Using PBEsol in VASP, the band gap is calculated for one candidate after another, in order to find which of 11 crystals of space group Pmm2 that contain oxygen reaches 2.52 eV within 0.10 eV.

Earlier calculations provide the formation energy for every candidate, as shown below.

```
candidate,formation energy (eV/atom)
Ta2O5,-2.87
HfSi2Ge3Sn2O16,-2.17
Nb2O5,-2.72
HfTiSn2O6,-2.49
Zr2HfSnO8,-3.09
Cr2TlBiO6,-1.54
Ba2TiPbO6,-2.51
Ba2TaAsO6,-2.61
CsLiTa2O6,-2.63
V2O5,-2.20
Ba2VFeO6,-2.44
```

The choice is guided by earlier results for crystals of space group Pmm2 that contain oxygen: where the formation energy is higher, the band gap mostly takes a smaller value.

Starting with HfSi2Ge3Sn2O16, the calculated band gap is 1.78 eV.

Since the value is too low, a candidate with a lower formation energy is chosen, namely Ba2VFeO6 (-2.44 eV/atom). The calculation gives 0.00 eV.

The result for Ba2VFeO6 moved away from the target, contrary to the rule of thumb. The formation energy is therefore not all that determines the result. The search continues. As the value falls short of the target, the next candidate should have a lower formation energy. This is Ta2O5, at -2.87 eV/atom, which gives 1.98 eV.

The last two results suggest, by a linear estimate, a formation energy of about -2.99 eV/atom. Zr2HfSnO8 is closest among those left, at -3.09 eV/atom. It yields 2.57 eV.

The search is thus complete: this crystal meets the requirement within the tolerance.